The aim is to find the pressure at which the lattice parameter a of HfNiSi (half-Heusler) reaches 5.63 Å, within 0.01 Å. Calculations with PET-OMat-S+D3(BJ) in UPET 0.3.1 are used to answer this. Because the runs were restricted to 0, 4, 8 and 16 GPa, intermediate settings are not considered here.

The first run, at 0 GPa, gives 5.71 Å.

As the result is too high and pressure usually shortens the lattice parameters, the search moves to 4 GPa. That run gives 5.67 Å.

The last two runs, joined by a straight line, point to roughly 8.0 GPa. Since 8 GPa is the nearest setting available, it is calculated next and gives 5.63 Å.

That value is acceptable, and the search is complete.